At which biaxial strain in the (0001) plane does the density of LiRhO2 (R-3m) reach 6.44 g/cm³? A deviation of 0.01 g/cm³ is allowed. The runs use PBEsol in ABINIT 10.8.3. The settings at which a calculation may be performed are restricted to -3, -2, -1 and 0 %.

Start at 0 %. The result is 6.31 g/cm³. So far the result was too low. It is known that stretching a crystal usually lowers its density. That pointed to -1 % as the next setting. The run gave 6.37 g/cm³.

A linear estimate puts the target near -2.2 %. The nearest setting available is -2 %. There the result is 6.44 g/cm³. The target is 6.44 g/cm³, and this is within the tolerance. We stop here.